# Searching crystals that contain silver for a wanted formation energy

Of 12 crystals that contain silver, I want the one whose formation energy is −0.166 eV/atom, within 0.030 eV/atom. Calculations with PBE in GPAW are done for one candidate at a time. Here is the mean atomic mass of each candidate, known beforehand.

| candidate | structure | mean atomic mass (u) |
|---|---|---|
| Li2Ag2Sn2Sb3As | Fmm2 | 90.72 |
| Ag2AuSn | Pmm2 | 132.85 |
| CrAgSeS | R3m | 67.72 |
| Zn8Ag3Au5 | Pm-3m | 114.47 |
| CoCu2Ag | C2/m | 73.47 |
| InCuAg2 | P3m1 | 98.53 |
| KAg2SbS4 | I-42m | 63.10 |
| AgPt | R-3m | 151.48 |
| Ag2P | P6/mmm | 82.24 |
| Ga4Ag4TeSeS6 | P1 | 69.33 |
| AgW3 | Cmmm | 164.85 |
| LiAg3Br2Cl2 | P4mm | 70.16 |

Earlier results for crystals that contain silver show that those with a higher mean atomic mass mostly have a higher formation energy. This guides the choice of the next candidate.

The first candidate is AgW3, and its formation energy comes out as 0.329 eV/atom. Too high, so I pick Zn8Ag3Au5, whose mean atomic mass is lower at 114.47 u. Its result is −0.168 eV/atom. Zn8Ag3Au5 gives −0.168 eV/atom and so meets the target of −0.166 eV/atom. The search used two runs.